The search covers 9 films with (001) faces, of which one with an ionisation energy of 3.277 eV, to within 0.100 eV, is required. Each candidate is calculated individually with LDA in SIESTA. The crystal structures had been relaxed beforehand with PBEsol.

Earlier calculations provide the band gap for every candidate, as given in the following table.

| candidate | crystal structure | film | band gap (eV) |
|---|---|---|---|
| SrNiO2(001) | Cmcm | 7.4 Å | 0.147 |
| HfTiO4(001) | P2_1 | 15.1 Å | 2.501 |
| KF(001) | rock salt | 21.2 Å | 5.787 |
| BiS2(001) | C2/m | 22.0 Å | 0.939 |
| PbTe(001) | rock salt | 12.9 Å | 1.032 |
| HfSO(001) | P2_13 | 5.6 Å | 2.499 |
| PtP2(001) | Pa-3 | 5.7 Å | 0.484 |
| ZnWO4(001) | P2/c | 9.9 Å | 2.809 |
| Ba2ZnO3(001) | C2/c | 12.4 Å | 2.481 |

Earlier results for films with (001) faces show that those with a larger band gap mostly have a higher ionisation energy, and this guides the choice of candidates.

HfSO(001) is calculated first and gives 5.823 eV. To lower the result, the search moves to a smaller band gap, selecting SrNiO2(001) (0.147 eV). The value obtained is 3.225 eV. This crystal thus satisfies the criterion, and the search ends here.